A target volume per atom of 14.467 Å³, with a tolerance of 0.030 Å³, is set for Ba2ZrTiO6 (Pmm2). The required biaxial strain in the (001) plane is located by calculations with PBE in GPAW 26.7.0. Only the settings 0, +1, +2 and +3 % are available for runs.

A value of 14.281 Å³ results from the initial run at 0 %. The value obtained so far is too low. Since stretching a crystal usually gives it more volume, +2 % was run next, and 14.641 Å³ was obtained. A linear estimate from the last two runs places the target at about +1.0 %. The run is made at +1 %, the nearest available setting, and gives 14.456 Å³. The target of 14.467 Å³ is thereby met within the tolerance. No further runs are needed.